The task is set for LiMgAs (half-Heusler). At which share of As replaced by Bi does its volume per atom come to 25.059 Å³, within 0.300 Å³? Calculations with PBEsol in GPAW are used to answer this. Calculations can be carried out at 0, 25, 50, 75 and 100 %, and at no other settings.

A first run at 100 % gives 25.688 Å³.

Too high a value was returned by the first run. That run had been made at an extreme setting. For this reason the remaining candidates all lie on one side, and 75 % is taken next. The result is 24.034 Å³. The target of 25.059 Å³ is bracketed by 75 % and 100 %. These settings are neighbours, so nothing lies between them. Neither result is within the tolerance. 100 % gives the closest value, 25.688 Å³. The estimate from a straight line between the two is about 90 %.